Which thickness of a hydrogen-capped film with (110) faces gives SiGe (zinc blende) the wanted ionisation energy

At which thickness of a hydrogen-capped film with (110) faces does the ionisation energy of SiGe (zinc blende) reach 4.831 eV, within 0.010 eV? We answer this with r2SCAN calculations in GPAW. For this question, the workflow performs runs at 5.9, 7.9, 9.8 and 11.8 Å and at no intermediate setting.

The first run, at 7.9 Å, gives 4.694 eV. The value lies below the target. A single run gives no direction, so we try 5.9 Å next and obtain 4.830 eV. The result matches the target of 4.831 eV within the tolerance, and the search stops after two runs.